The question was at which pressure the Fermi velocity of InSn (Cmme) would reach 10.40 ×10⁵ m/s, within 0.01 ×10⁵ m/s. Calculations with PBE in FLEUR were used to answer it. Only the settings 0, 0.5, 1 and 1.5 GPa were open to calculation.

The first run, at 0 GPa, gave 10.12 ×10⁵ m/s.
A value that was too low came from the first run, which had used the outermost setting. This left settings on a single side, and the run with 1 GPa that came next gave 10.32 ×10⁵ m/s.
A straight line through the two most recent runs met the target at roughly 1.40 GPa. Since 1.5 GPa was the nearest available setting, it was taken next. It gave 10.40 ×10⁵ m/s.
This lay within the tolerance of the target, and the search ended there after three runs.